### Screening crystals that contain cobalt by transverse speed of sound

I searched 13 crystals that contain cobalt for a transverse speed of sound of 2.839 km/s, with a tolerance of 0.030 km/s, calculating one candidate at a time with MACE-MPA-0 in MACE.

These are the candidates and their mean atomic mass, which I already had.

| candidate | mean atomic mass (u) |
|---|---|
| Co2NiRu (Cmmm) | 69.4 |
| CrCoAs2 (Pmc2_1) | 65.2 |
| Fe2CoRh (Heusler) | 68.4 |
| Nb2Co5Ir (Amm2) | 84.1 |
| CoNiPd2 (Pmm2) | 82.6 |
| HfCoNiSi2 (Cccm) | 70.5 |
| TaAlCo5Ru (Pmm2) | 75.5 |
| CoNi2Ru (Cmmm) | 69.3 |
| CoNi2IrGe4 (Pm) | 82.4 |
| MnCoPdPt (Pmmm) | 103.8 |
| Co5AgPd (P2_1/m) | 72.7 |
| InFeCo2 (P4/mmm) | 72.1 |
| Ti2CoPdSi4 (Pm) | 46.7 |

In earlier results for crystals that contain cobalt, the ones with a higher mean atomic mass mostly had a lower transverse speed of sound, which is what I used here.

1. First I calculated Fe2CoRh and got 3.102 km/s.
2. Since the value is too high, the next choice is CoNi2IrGe4, whose mean atomic mass is higher at 82.4 u. The result is 2.479 km/s.
3. Fitting a straight line to the last two results, the target should be at a mean atomic mass of roughly 74.3 u. The closest remaining candidate is TaAlCo5Ru (75.5 u), which gives 2.731 km/s.
4. A straight line through the last two results puts the target at a mean atomic mass of about 72.5 u. Of the candidates left, Co5AgPd comes nearest with 72.7 u, and it gives 2.823 km/s.

So this is the crystal I was looking for.